Calculations with HSEsol in VASP 6.6.1 were used to determine the thickness of a film with (110) faces for which InSb (zinc blende) reaches an electron affinity of 4.20 eV, within 0.03 eV. The crystal structures had been relaxed beforehand with PBE. The available runs are restricted to 4.7, 9.4, 14.1 and 18.8 Å, and intermediate settings were not computed.

At 4.7 Å, the starting point, the result is 3.64 eV. With the first run at an extreme setting giving too low a value, there was only one way to go, and 9.4 Å was run next, giving 3.77 eV. Since the value moved toward the target without reaching it, we went on to 14.1 Å, which yields 4.05 eV. The last step helped but did not go far enough, so 18.8 Å, further along, came next and gave 4.21 eV. The target, 4.20 eV, is thus reached within the tolerance after four runs, and the search ends.